The search looks among 9 crystals of space group P4/mmm that contain tungsten for one with a maximum zone-centre phonon frequency without LO shift of 199.7 cm⁻¹, to within 20.0 cm⁻¹. Candidates are calculated one after the other with PET-OMat-S in UPET.

The mean atomic mass of each candidate is already known and is listed below:

| candidate | mean atomic mass (u) |
|---|---|
| CrWO6 | 41.5 |
| WTeO6 | 50.9 |
| WSO6 | 39.0 |
| Ba2CeWS6 | 79.1 |
| CoNiW2 | 121.3 |
| Ti2Al12WMo | 43.7 |
| RuW | 142.5 |
| WSeO6 | 44.9 |
| Ti2TaRu4W | 108.1 |

For crystals of space group P4/mmm that contain tungsten, earlier results suggest that the maximum zone-centre phonon frequency without LO shift is mostly lower where the mean atomic mass is higher. The choice of candidates follows this trend.

First, Ba2CeWS6 is calculated. Its maximum zone-centre phonon frequency without LO shift is 396.9 cm⁻¹. Too high, so Ti2TaRu4W is tried next, with a higher mean atomic mass of 108.1 u. Its result is 261.7 cm⁻¹. A linear estimate places the target at a mean atomic mass of about 121.4 u. The nearest candidate still available is CoNiW2, with 121.3 u, and its result is 227.4 cm⁻¹. On a straight line through the two latest results, the target corresponds to a mean atomic mass near 132.0 u. Next is RuW, the closest of those left at 142.5 u. It gives 198.7 cm⁻¹. This is the crystal the search was looking for, found after four runs.